### Selecting a crystal by density among crystals of two elements

This search looks among 15 crystals of two elements for a density of 9.43 g/cm³, within 0.40 g/cm³, calculating one candidate at a time with PBEsol in VASP.

Each candidate's mean atomic mass is known beforehand and shown in the table below.

```
candidate           mean atomic mass (u)
SnSe2 (fluorite)                    92.2
AlAg (WC type)                      67.4
SrSi (Cmcm)                         57.9
Mo3Sb7 (Im-3m)                     114.0
SrB4 (I4/mmm)                       26.2
Cu3Pt (Cu3Au type)                  96.4
Ga3P (Cu3Au type)                   60.0
WBi (rock salt)                    196.4
ZnCu (zinc blende)                  64.5
SiGe3 (R-3m)                        61.5
NaI (Cm)                            74.9
ZrSn2 (Fddd)                       109.5
LaBi (P4/mmm)                      173.9
InTe (rock salt)                   121.2
Na2Cl (R-3m)                        27.1
```

Guiding the choice here is a trend from earlier results for crystals of two elements, in which a higher mean atomic mass mostly comes with a higher density.

For the first candidate, WBi, the result is 14.53 g/cm³.

InTe follows, as its mean atomic mass of 121.2 u is lower and the last result was too high. The result is 6.89 g/cm³.

LaBi follows, as its mean atomic mass of 173.9 u is higher and the last result was too low. The result is 9.35 g/cm³.

The search is complete, since this crystal's result is within the tolerance.